**Searching crystals of space group P3m1 for a given transverse speed of sound**

Among 13 crystals of space group P3m1, we are looking for one with a transverse speed of sound of 1.57 km/s, within 0.10 km/s. We compute the transverse speed of sound for one crystal after another, using r2SCAN in GPAW 26.7.0.

Each candidate's volume per atom is already known from earlier calculations, and the table collects them:

| candidate | volume per atom (Å³) |
|---|---|
| MgCdHgTe3 | 34.8 |
| AlInSbAs | 28.8 |
| HgCdTe2 | 35.3 |
| ZnHgSe2 | 26.0 |
| AlIn2Sb3 | 33.0 |
| Al3Ga3As5P | 22.5 |
| Pb3TeSeS | 30.1 |
| HgCdSe2 | 29.3 |
| ZnCd2Se3 | 26.6 |
| Ga2BP3 | 17.6 |
| AlGa2SbP2 | 23.2 |
| GeSiC2 | 11.7 |
| BaGaGeH | 21.5 |

We can use a trend from earlier results: among crystals of space group P3m1, when the volume per atom goes up, the transverse speed of sound mostly goes down. So when the transverse speed of sound should be lower, we pick a candidate whose volume per atom is larger. We begin with Al3Ga3As5P. The calculation gives 3.32 km/s. Too high. Pb3TeSeS, whose volume per atom is 30.1 Å³, is larger in volume per atom and gives 1.89 km/s. The linear estimate from the last two results is a volume per atom of about 31.8 Å³. We take AlIn2Sb3 (33.0 Å³), the closest one left, and get 2.22 km/s. AlIn2Sb3 doesn't follow the rule of thumb, since its result lies further from the target. So there is more to it than the volume per atom. Because the last result exceeds the target, HgCdTe2 is taken next for its larger volume per atom of 35.3 Å³. Its result is 1.43 km/s. If we draw a straight line through the last two points, the target sits near a volume per atom of 34.9 Å³. The nearest remaining candidate is MgCdHgTe3, at 34.8 Å³, which gives 1.56 km/s. That matches the target of 1.57 km/s, and we can stop after five runs.